For MgZn3O4 (Pm), the minimum direct gap is to reach 1.544 eV, within 0.004 eV. The biaxial strain in the (010) plane needed for this is found with r2SCAN calculations in VASP. The available runs are limited to -0.75, 0, +0.75 and +1.5 %.

The search starts at 0 %. This gives 1.626 eV.

This is above the target. A second run, at +1.5 %, is needed to find the direction. It gives 1.542 eV.

With this, the target is reached. Two runs were needed in total.

By interpolation between the runs, 1.544 eV itself would lie at about +1.464 %.